The runs below search 11 crystals of space group I4/mmm for one whose density is 4.65 g/cm³, allowing 0.20 g/cm³ either way. Each run covers one candidate and uses PET-MAD-S 1.6 in UPET. Below, the candidates are listed with their mean atomic mass, which did not need to be calculated for the search.

```
candidate   mean atomic mass (u)
Pb3SeS2                   127.45
Hf4Co4Si7                  76.42
Zn2CdBr4F2                 66.75
Zr2Cu                      82.00
Zr3HfN4                    63.52
Pt4Ru                     176.28
W2S5O                      68.00
Zn3Te2S                    80.57
LaCo2B2                    55.68
Al2InN3                    35.13
Ge3SeS2                    60.16
```

For crystals of space group I4/mmm, the mean atomic mass and the density have mostly risen together in earlier results. Those with a higher mean atomic mass tend to have a higher density, and this guides the choice.

The search begins with Pb3SeS2, which gives 7.64 g/cm³.

To bring the result down, the search picks a crystal with a lower mean atomic mass: Zr2Cu (82.00 u). It gives 7.05 g/cm³.

The last result is too high, so a crystal with a lower mean atomic mass is next: Ge3SeS2, whose mean atomic mass is 60.16 u. It gives 4.80 g/cm³.

With this result the search is complete. It took three runs in total.